The question is which of 11 crystals of three elements has a minimum direct gap of 1.20 eV, within 0.20 eV. The minimum direct gap is calculated for one candidate at a time with B3LYP in VASP. The underlying structures are those obtained from an earlier relaxation with r2SCAN. The candidates are listed below together with their mean atomic mass, which is known in advance.

| candidate | structure | mean atomic mass (u) |
|---|---|---|
| NaSbO3 | R-3 | 39 |
| PbZrO3 | cubic perovskite | 69 |
| RbClO3 | R3m | 34 |
| Sc2Ge2O7 | C2/m | 32 |
| CdPbTe2 | Pmc2_1 | 144 |
| KAg3Se2 | C2/m | 87 |
| SnPbO3 | cubic perovskite | 75 |
| Li3VO4 | Pnma | 17 |
| AlIn2As3 | Imm2 | 80 |
| KInF4 | I-4m2 | 38 |
| SrSnO3 | Imma | 51 |

Among crystals of three elements, earlier results indicate that a higher mean atomic mass mostly goes with a smaller minimum direct gap. The search uses this as a guide. For Li3VO4, the first candidate, the result is 5.79 eV. Since the value exceeds the target, the next candidate should have a higher mean atomic mass. The calculation for KAg3Se2, whose mean atomic mass is 87 u, gives 1.26 eV. With this result inside the tolerance, the search identifies this crystal as the one sought.